**Finding the shear strain between [11-20] and [1-100] that gives Ni3Cu3Sn2 (P-6m2) a chosen mean nearest-neighbour distance**

This section searches for the shear strain between [11-20] and [1-100] that gives Ni3Cu3Sn2 (P-6m2) a mean nearest-neighbour distance of 2.5476 Å, within 0.0007 Å, using PBEsol in VASP. Runs are limited to 0, +1.5, +3 and +4.5 %, and no other setting can be chosen.

Our first setting is 0 %. The result is 2.5615 Å. With the first result too high and the first setting already at the edge of the range, there is only one direction left to search. Running +1.5 % next gives 2.5578 Å.

Fitting a straight line to the last two runs places the target at about +5.6 %. We take +4.5 %, the nearest available setting, which yields 2.5472 Å. That is close enough to 2.5476 Å to fall within the tolerance, and the search stops after three runs.